The share of Cl replaced by Br at which the mean nearest-neighbour distance of Li6VCl8 (Fm-3m) reaches 2.54 Å, within 0.01 Å, is sought. It is determined by calculations with PET-OMat-S in UPET 0.3.1. Calculations are available only at the settings 0, 25, 50, 87.5 and 100 %.

The search is begun at 100 %, where 2.71 Å is found. The first run was made at an extreme of the available settings, and the value obtained was too high. Only the settings on one side therefore remain, and 50 % is taken next. It gives 2.58 Å. A linear estimate from the last two results places the target near 35 %. The closest setting available is 25 %, which yields 2.57 Å. The last step went in the right direction but not far enough, so 0 % is tried next. It gives 2.54 Å. With this result inside the tolerance, the search is complete after four runs.